## HfTi7Si7Ge (Pm): adjusting pressure to reach a required lattice parameter a

Problem: determine the pressure that gives HfTi7Si7Ge (Pm) a lattice parameter a of 6.55 Å ± 0.01 Å. Method: PBE, as run in CP2K. Only the settings 0, 1.5, 3 and 4.5 GPa can be computed.

The search starts at 1.5 GPa. The result there is 6.61 Å. Result so far: too high. Physical basis for the next step: pressure usually shortens the lattice parameters. Next setting: 4.5 GPa, giving 6.55 Å. The result lies within the tolerance of the target value, and the search stops after two runs.